# LiAlO2 (R-3m): adjusting pressure to reach a set mean nearest-neighbour distance

At what pressure does LiAlO2 (R-3m) have a mean nearest-neighbour distance of 1.9475 Å, within 0.0008 Å? PBEsol runs in Quantum ESPRESSO 7.5 are used to find out. The available settings are 0, 1.5, 3 and 4.5 GPa, and nothing in between can be run.

Starting at 0 GPa yields 1.9633 Å. Because pressure usually brings the atoms closer together, a value that is too high calls for a move toward 3 GPa. There the result is 1.9525 Å. A straight line through the last two runs reaches the target near 4.4 GPa. The nearest available setting is 4.5 GPa, which gives 1.9473 Å. Close enough to 1.9475 Å. The search stops after three runs.